A target effective hole mass among crystals of three elements

Which of 13 crystals of three elements has an effective hole mass of 5.4 mₑ, within 0.1 mₑ? The effective hole mass is calculated with PBE in VASP 6.6.1 for one candidate at a time. The band gap of each candidate is known from earlier calculations and is listed below.

```
candidate  structure  band gap (eV)
SrSnSe2         R-3m          1.075
Na2Sn2O3        R-3m          1.546
Al6BiSb5       P-4m2          0.904
Sc5GaN6        P-6m2          1.012
CsLuS2          R-3m          2.102
GeSiC2         P-4m2          1.502
CaMgTe4       P2_1/c          1.395
Mg5Cd2O7      I4/mmm          1.194
AlBiO3          R-3c          2.502
SrPbF4          R-3m          4.640
Al7GaN8         P3m1          3.364
Al5AsP4         Imm2          1.444
YNbO4           P2/c          3.441
```

Earlier results for crystals of three elements show that those with a larger band gap mostly have a larger effective hole mass, which guides the choice among these candidates.

1. First comes SrSnSe2, with an effective hole mass of 0.3 mₑ.
2. With the result below the target, SrPbF4 is chosen for its larger band gap of 4.640 eV. It gives 5.4 mₑ.

The crystal thus meets the target within the tolerance, and the search ended.